### Target density: a search over crystals of space group P6_322

Among 11 crystals of space group P6_322, which reaches a density of 3.0 g/cm³ to within 0.3 g/cm³? Calculations with UPET 0.3.1 at the PET-OMat-S level, one crystal at a time, decide it.

Known values of the mean atomic mass for the candidates:

| candidate | mean atomic mass (u) |
|---|---|
| Fe3N | 45 |
| GeO2 | 35 |
| CO2 | 15 |
| SnO2 | 50 |
| Cu5W | 84 |
| Ti3N | 39 |
| Ni3C | 47 |
| Ta3FeS6 | 79 |
| SiO2 | 20 |
| W3N | 141 |
| Zr3C2N | 52 |

Among crystals of space group P6_322, a higher mean atomic mass has mostly gone with a higher density in earlier results. The choice follows this.

First up is SnO2: 3.4 g/cm³.

Too high. Next is Ni3C, with the lower mean atomic mass of 47 u, giving 8.0 g/cm³.

The result for Ni3C moved away from the target, against the rule of thumb, so the mean atomic mass is not all that counts. The search continues. Since the value is too high, we pick CO2 with its lower mean atomic mass (15 u) and obtain 2.7 g/cm³.

That matches 3.0 g/cm³ within tolerance, and this crystal is the one looked for, found after three runs.